A Young's modulus of 29.76 GPa, to within 7.00 GPa, is the aim of a search among 12 crystals that contain oxygen. Candidates are calculated one at a time with MACE-MPA-0 in MACE. The formation energy of each candidate is known from earlier calculations and is listed below.

```
candidate     structure  formation energy (eV/atom)
Mg3Cu5O8             Pm                     −1.3570
Zn3Cu2O5            R3m                     −1.1507
Ag6IClO2         P4/mmm                     −0.2099
AlInO3              R32                     −2.3561
Ba3Nb2PbO9        P-3m1                     −2.7089
BaSn2PbO6          Amm2                     −1.9274
KZr2BiO6           C2/m                     −2.6212
Ba4ZnCu2HgO8     I4/mmm                     −1.8133
Mg2ZnCuO4            Pm                     −1.8716
LuScTa2O8            C2                     −3.3778
KBaNbSnO6         F-43m                     −2.4694
Zn3CdTe2O2        P-4m2                     −0.7594
```

Earlier results for crystals that contain oxygen indicate that a higher formation energy mostly comes with a lower Young's modulus, and the candidates are chosen with this in mind.

As the first candidate, Ba4ZnCu2HgO8 is calculated, and its Young's modulus comes out as 64.45 GPa. Since the target has been exceeded, Mg3Cu5O8 is chosen for its higher formation energy of −1.3570 eV/atom, and it gives 64.79 GPa. Against the rule of thumb, the result for Mg3Cu5O8 lies further from the target, so other factors besides the formation energy must play a role. The search continues. As the value is too high, Zn3CdTe2O2 is calculated next, its formation energy being higher at −0.7594 eV/atom. The result is 39.51 GPa. The last two results, joined by a straight line, suggest a formation energy of about −0.5289 eV/atom. Among those left, Ag6IClO2 (−0.2099 eV/atom) is closest, and it gives 26.47 GPa. This crystal matches the target of 29.76 GPa, and the search is stopped.